We seek the pressure that brings the lattice parameter a of ZnGeN2 (R3m) to 3.1332 Å. The tolerance is 0.0060 Å. Calculations use PBEsol in VASP. Calculations are available only at 0, 3, 6 and 12 GPa.

A first run at 12 GPa yields 3.1159 Å. Because pressure usually shortens the lattice parameters, a result that is too low points to 6 GPa. That setting gives 3.1472 Å. Results for 6 GPa and 12 GPa enclose the target of 3.1332 Å. These settings are neighbours, and both miss the tolerance. The best result is 3.1472 Å, for 6 GPa. Interpolating linearly gives an estimate of about 8.7 GPa.